# A search for a set band gap across crystals that contain arsenic

We calculate the band gap of 12 crystals that contain arsenic one by one with LDA (VWN) in FLEUR until one lands within 0.050 eV of 0.620 eV. Before these runs, r2SCAN relaxes each crystal structure. Each candidate's mean atomic mass is already known and appears below.

| candidate | structure | mean atomic mass (u) |
|---|---|---|
| MgSiAs2 | I-42d | 50.6 |
| Ga2BSbAs2 | P3m1 | 70.3 |
| BaTaAsO2 | P4/mmm | 85.0 |
| Ta2Nb2AsP3 | Pmm2 | 89.4 |
| B3Sb2As | P3m1 | 58.5 |
| NaAsF6 | R-3 | 26.5 |
| GaIn2As3 | P3m1 | 87.4 |
| GaInAs2 | P-4m2 | 83.6 |
| AlIn3As2P2 | Cmm2 | 72.9 |
| Al4As3P | Pmm2 | 45.5 |
| Ga2InSbAs2 | P3m1 | 87.6 |
| Tl3AsS3 | R3m | 112.0 |

Earlier results show a trend within crystals that contain arsenic. A higher mean atomic mass mostly comes with a smaller band gap, which points to the next candidate.

First, MgSiAs2 yields 1.133 eV.

Above target. Next comes B3Sb2As, with a higher mean atomic mass (58.5 u), and the result is 0.691 eV.

To bring the value down, we pick a crystal with a higher mean atomic mass, Ga2BSbAs2 at 70.3 u. It gives 0.603 eV.

That value meets the target, which identifies this crystal and ends the search.